The question is at which biaxial strain in its plane the film height of WMoTe2S2 (single layer) reaches 3.684 Å, within 0.009 Å. Calculations with PBEsol in GPAW answer it. Runs could be performed at 0, +1.2, +2.4 and +4.8 % and at no other settings.

The search starts at 0 %, which gives 3.701 Å.

The value from the first run, made at an extreme setting, exceeds the target. With the search thus confined to one side, +2.4 % follows and gives 3.615 Å.

Since the target falls between the results at 0 % and +2.4 %, the next run is at +1.2 %, which gives 3.657 Å.

The target of 3.684 Å lies between the results for the neighbouring settings 0 % and +1.2 %, yet neither comes within the tolerance. The closer is 0 %, with 3.701 Å, and a straight line between the two results reaches the target at about +0.5 %.

The table below summarizes every run, arranged in the sequence in which it was performed.

| strain (%) | height (Å) |
|---|---|
| 0 | 3.701 |
| 2.4 | 3.615 |
| 1.2 | 3.657 |